## Searching films with (010) faces that contain oxygen for a given electron affinity

Candidates: 13 films with (010) faces that contain oxygen. Target electron affinity: 0.808 eV, within 0.200 eV. Method: LAK in VASP, one candidate at a time. The geometries are r2SCAN-relaxed.

Known values of the band gap, from earlier calculations, are as follows:

| candidate | crystal structure | film | band gap (eV) |
|---|---|---|---|
| RbO(010) | Immm | 11.9 Å | 1.5 |
| LiBO2(010) | P2_1/c | 10.9 Å | 5.9 |
| SnSiO4(010) | Cmmm | 9.7 Å | 2.1 |
| TiGeO4(010) | Cmmm | 9.8 Å | 1.3 |
| MgZn2O3(010) | Imm2 | 19.4 Å | 2.2 |
| NbVO5(010) | Cm | 9.3 Å | 2.1 |
| PbSO3(010) | P2_1/m | 10.8 Å | 3.5 |
| Mg5ZnO6(010) | Cmmm | 6.3 Å | 2.8 |
| ZrHfO4(010) | Pmmn | 7.1 Å | 4.1 |
| NaNO2(010) | Imm2 | 10.8 Å | 2.4 |
| AlAgO2(010) | Pna2_1 | 10.3 Å | 1.2 |
| MgHf2O5(010) | Cmcm | 10.3 Å | 3.8 |
| SiO2(010) | Cc | 13.1 Å | 2.3 |

Among films with (010) faces that contain oxygen, a larger band gap mostly goes with a smaller electron affinity. Earlier results show this. The choice of candidate follows it.

First up: PbSO3(010), with a calculated electron affinity of 2.924 eV. The value lies above the target. A candidate with a larger band gap is needed. LiBO2(010), at 5.9 eV, gives 0.904 eV. This is the crystal that was looked for. The search took two runs.